## Tuning the volume per atom of WMoTe2Se2 (P-6m2) by biaxial strain in the (0001) plane

Calculations with SevenNet-0+D3(BJ) in SevenNet are used to determine the biaxial strain in the (0001) plane at which WMoTe2Se2 (P-6m2) has a volume per atom of 21.742 Å³, within 0.030 Å³. Because the runs were restricted to -2.25, -1.5, -0.75 and 0 %, intermediate settings are not considered here.

A first calculation is made at 0 % and gives 22.148 Å³. It is known that stretching a crystal usually gives it more volume. With the current value too high, the search therefore continues at -1.5 %, where the result is 21.752 Å³. After two runs, the setting -1.5 % yields 21.752 Å³, which meets the target of 21.742 Å³.